**Searching over the biaxial strain in the (001) plane for a wanted volume per atom in Ti2CuAg (P4mm)**

The target for Ti2CuAg (P4mm) is a volume per atom of 16.001 Å³, within 0.010 Å³. The setting to find is the biaxial strain in the (001) plane, and PBE calculations in VASP 6.6.1 are used for it. Only a fixed set of settings can be run here: -0.75, 0, +0.75 and +1.5 %.

A first run at 0 % comes out at 15.826 Å³. The value so far is too low. Since stretching a crystal usually gives it more volume, the next setting to try is +0.75 %. It gives 15.909 Å³.

The last two runs, joined by a straight line, point to about +1.58 %. So the next run is at +1.5 %, the nearest setting available, and it gives 16.000 Å³. Close enough to the target of 16.001 Å³. The search ends after three runs.